## Target mean nearest-neighbour distance of NbAl4Mo (P2): scan over pressure

This search looked for the pressure at which NbAl4Mo (P2) had a mean nearest-neighbour distance of 2.6190 Å, within 0.0020 Å. All runs used CHGNet 0.3.0 in the chgnet package. Only the settings 0, 2.5, 5, 7.5 and 10 GPa were accessible to the calculations.

We started at 0 GPa, which gave 2.6488 Å. The next setting followed from physics: pressure usually brings the atoms closer together. As the value was too high, we ran 5 GPa, which gave 2.6275 Å. The last two runs, joined by a straight line, pointed to about 7.0 GPa. The next run was therefore made at 7.5 GPa, the nearest available setting, and gave 2.6196 Å. The value fell within the tolerance around the target of 2.6190 Å, which ended the search.